Runs with PET-OMat-S in UPET are used to find the biaxial strain in the (001) plane at which SiGe4 (Imma) reaches a density of 4.66 g/cm³. A deviation of up to 0.02 g/cm³ is accepted. Calculations are available only at -3, -1.5, 0, +1.5 and +3 %.

At 0 %, the first run gives 4.58 g/cm³. A result that is too low calls for a change of setting. The change is chosen because stretching a crystal usually lowers its density. -1.5 % is taken next. It yields 4.67 g/cm³. This is within the tolerance. The search ends here. By interpolation, the setting for exactly 4.66 g/cm³ is about -1.33 %.